### Screening crystals of space group R32 to match a target transverse speed of sound

In this example we had 8 crystals of space group R32 and wanted to find one with a transverse speed of sound of 4.03 km/s, within 0.10 km/s. We calculated the transverse speed of sound with PET-MAD-S 1.6 in UPET, one candidate at a time.

Before starting, we collected the mean nearest-neighbour distance of every candidate from earlier calculations, as shown in the following table.

```
candidate  mean nearest-neighbour distance (Å)
BaSr3Si8                                2.6908
W2MoC3                                  2.2006
Si5Sn                                   2.6027
In4Se3S3                                2.6322
TaNb2N3                                 2.2252
WMo2C3                                  2.1967
TaV2N3                                  2.0980
InPd5                                   2.7872
```

We used a trend seen in earlier results for crystals of space group R32: those with a larger mean nearest-neighbour distance mostly had a lower transverse speed of sound. This guided which candidate we picked.

1. The first candidate was In4Se3S3, and its transverse speed of sound came out as 1.99 km/s.
2. The last value was too low, so we looked for a smaller mean nearest-neighbour distance. With 2.1967 Å, WMo2C3 fit, and it gave 4.03 km/s.

Its result fell within the tolerance of the target, and we ended the search after two runs.